This section searches 12 films with (010) faces for an ionisation energy of 5.4 eV, with a tolerance of 0.1 eV. The ionisation energy of each candidate is computed in turn with GPAW at the PBEsol level. The crystal structures had been relaxed with PBE before these calculations. Values of the band gap from earlier calculations are available for the candidates and are summarised below.

```
candidate        crystal structure    film  band gap (eV)
AlGaInP3(010)                 Imm2   6.0 Å           0.43
MgV2O6(010)                   C2/m   3.5 Å           2.32
HfSnO4(010)                 P2_1/m   3.5 Å           2.78
Cd3TeSeS(010)                 Imm2  11.1 Å           0.98
Au2O3(010)                    Fdd2  13.0 Å           0.20
PbF2(010)                     Pnma   7.8 Å           4.33
Na2Te(010)                    Pnma   9.6 Å           1.64
CaV2O6(010)                   C2/m   7.3 Å           2.81
GaIn2Sb2As(010)                 Cm   6.7 Å           0.37
ZrSiC2(010)                 Pmc2_1   6.2 Å           0.21
AlIn2As3(010)                   Cc  19.2 Å           0.66
Zn2Cd3S5(010)                   Cm   8.1 Å           1.84
```

For films with (010) faces, earlier results indicate that the ionisation energy is mostly higher when the band gap is larger. This rule guided the next choice. Starting with CaV2O6(010), the calculated ionisation energy is 7.2 eV. The value exceeds the target. Next is AlIn2As3(010), whose band gap is smaller, at 0.66 eV. The result is 4.9 eV. A straight line through the last two results puts the target at a band gap of about 1.13 eV. Of the candidates left, Cd3TeSeS(010) comes nearest, with 0.98 eV, and it gives 5.4 eV. This crystal is therefore the one that was looked for.